At which share of Ta replaced by Mo does the density of states near the Fermi level of TaNb (CsCl type) reach 0.668 states/eV per atom, within 0.030 states/eV per atom? We answer this with PBEsol calculations in GPAW. We can only run the calculation at 0, 33.3, 66.7 and 100 %. No other settings are available.

Our first calculation is at 66.7 %. It yields 0.863 states/eV per atom. This lies above the target. A second run at 100 % shows the direction. It gives 0.669 states/eV per atom. That is within the tolerance, so the search stops here.